The question here is simple: which share of Os replaced by Ru gives OsSi (CsCl type) a longitudinal speed of sound of 6.391 km/s, to within 0.060 km/s? We answer it step by step with PBEsol calculations in VASP 6.6.1. Each calculation has to use one of the settings listed here: 0, 25, 50, 75 and 100 %.

The first run, at 0 %, gives 5.947 km/s. Our first run sat at one end of the range of settings, and the value it gave was too low. The only way forward is towards the other end, so we try 25 % next and obtain 6.144 km/s. A straight line through the last two runs reaches the target at about 56 %. The nearest setting available is 50 %, which gives 6.378 km/s. This lies within the tolerance, so the search is finished after three runs.